Calculations with MACE-MPA-0 in MACE are used to find at which biaxial strain in the (001) plane the density of C (diamond) equals 3.33 g/cm³, within 0.02 g/cm³. Calculations are available only at -3, -1.5, 0, +1.5 and +3 %.

Starting at 0 %, the result is 3.48 g/cm³.

So far the value is too high. It is known that stretching a crystal usually lowers its density, and this points to +1.5 % as the next setting. The calculation there gives 3.40 g/cm³.

A linear estimate from the two latest runs gives about +2.8 %. Running at +3 %, the closest available setting, yields 3.33 g/cm³.

That is close enough to the target of 3.33 g/cm³, and the search stops here.